For Ti2CoPtSi2 (P2_1/m), the strain along [100] under uniaxial stress is varied until the volume per atom equals 14.051 Å³ within 0.007 Å³. All runs use SevenNet-0 in SevenNet. The available settings are limited to 0, +1.2, +2.4 and +3.6 %.

A first run at +2.4 % gives 14.070 Å³. So far the result is too high. It is known that stretching a crystal usually gives it more volume. The next setting was therefore 0 %, which gave 14.004 Å³. A straight line through the last two runs reaches the target at about +1.7 %. The nearest available setting, +1.2 %, gives 14.036 Å³. The results of +1.2 % and +2.4 %, two neighbouring settings, lie on either side of 14.051 Å³. Neither is within the tolerance, so no setting is found. The nearer result is that of +1.2 %, 14.036 Å³. Interpolating linearly gives an estimate of about +1.7 %.